# Matching a set elastic constant C13 within crystals that contain selenium

This section looks for a crystal among 13 crystals that contain selenium whose elastic constant C13 is 29.67 GPa, within 2.00 GPa. Candidates are calculated one after another with PET-OMat-S in UPET 0.3.1.

The table below lists the volume per atom of each candidate, taken from earlier calculations.

| candidate | structure | volume per atom (Å³) |
|---|---|---|
| TaCu3Se4 | I-42m | 22.3 |
| Pb4TeSe2S | P4/mmm | 30.8 |
| CoCuTeSe | R3m | 17.8 |
| Li2Cr3SeO8 | R-3m | 10.8 |
| CrAgSe2 | R-3m | 20.2 |
| Cd2HgSe2S | P3m1 | 28.9 |
| BeSnSe2 | R-3m | 20.7 |
| Sn2SeS | R-3m | 26.4 |
| CuHgSeS | P3m1 | 23.6 |
| Y2Se2S | P-6m2 | 30.1 |
| Na6SeC | P-6m2 | 23.3 |
| Zn3Cd5Se7S | R3m | 27.0 |
| Mg2GaCuSe4 | I-42m | 24.7 |

Within crystals that contain selenium, earlier results point to a lower elastic constant C13 for those with a larger volume per atom, in most cases. This serves as a guide in the search.

The search begins with CuHgSeS, which gives 43.98 GPa. Too high. The search turns to Zn3Cd5Se7S, whose volume per atom of 27.0 Å³ is larger, and finds 31.73 GPa. That is too high, so a crystal with a larger volume per atom comes next: Cd2HgSe2S, with 28.9 Å³. It gives 30.47 GPa. Here the search is complete. This is the crystal that matches 29.67 GPa.